### Maximum zone-centre phonon frequency without LO shift of KLaRu2O6 (Amm2) as a function of biaxial strain in the (001) plane

For KLaRu2O6 (Amm2), we look for the biaxial strain in the (001) plane at which the maximum zone-centre phonon frequency without LO shift equals 502 cm⁻¹ within a tolerance of 5 cm⁻¹. The answer is found by running MACE-MPA-0+D3(BJ) calculations in MACE at several settings. Runs can be carried out at 0, +1.5, +3 and +4.5 % and at no other settings.

A first calculation at 0 % returns 606 cm⁻¹. The search began at one end of the settings, where the result turned out too high. Only one direction was left open after that, and the following run, at +3 %, gave 533 cm⁻¹. Drawing a straight line through the two most recent results puts the target at about +4.3 %. The closest setting that can be used is +4.5 %, which gives 504 cm⁻¹. The result falls within the tolerance around the target 502 cm⁻¹, which ended the search after three runs.